Calculations with r2SCAN, run in VASP, are used to find the thickness of a film with (10-11) faces that gives CaMg2Sb2 (P-3m1) a minimum direct gap of 1.334 eV within 0.008 eV. The runs are restricted to the settings 7.1, 10.6, 14.2 and 17.7 Å. Intermediate values cannot be computed.

At 17.7 Å, the first calculation yields 1.286 eV.

Since the first run was made at an extreme setting and returned a value that was too low, the search can continue in one direction only. The next run used 14.2 Å and gave 1.332 eV.

This value meets the tolerance, and no further runs are needed.